# Determination of the thickness of a film with (010) faces that yields a target work function in Ga (Cmce)

The target is a work function of 4.46 eV for Ga (Cmce), within 0.03 eV. The corresponding thickness of a film with (010) faces is located by a sequence of PBEsol calculations in VASP. Within the present scheme, calculations are possible exclusively at 3.8, 7.6, 11.5 and 15.3 Å.

The initial run is made at 11.5 Å and yields 4.52 eV. This is too high, and a single run does not show in which direction to move. A second run is therefore made at 3.8 Å, giving 4.13 eV. With the target between the values obtained at 3.8 Å and 11.5 Å, the next calculation is made at 7.6 Å, yielding 4.44 eV. With this result inside the tolerance, the search ends.

The runs described above are listed below in the order in which they were performed.

| thickness (Å) | work function (eV) |
|---|---|
| 11.5 | 4.52 |
| 3.8 | 4.13 |
| 7.6 | 4.44 |